The aim here is to find the biaxial strain in the (111) plane at which GaP (zinc blende) has an electronic permittivity of 10.42, to within 0.01, using PBEsol in VASP. The choice is restricted to the settings -3, -2, -1 and 0 %, since runs are possible at these values only.

A first calculation at 0 % yields 10.62.
With the first run already at an end of the range and its value too high, there was just one direction left to go. Moving that way to -1 % gave 10.51.
A linear estimate through the two most recent results points to about -1.8 %. At -2 %, the nearest setting available, we get 10.44.
The last step went the right way but not far enough, so we continue to -3 %. It gives 10.41.
This meets the tolerance, and the search ends here, having taken four runs in total.
By interpolation between the runs, 10.42 itself corresponds to about -2.67 %.

The following table brings together each of the runs described above, kept in their original order.

```
strain (%)	electronic relative permittivity
0	10.62
-1	10.51
-2	10.44
-3	10.41
```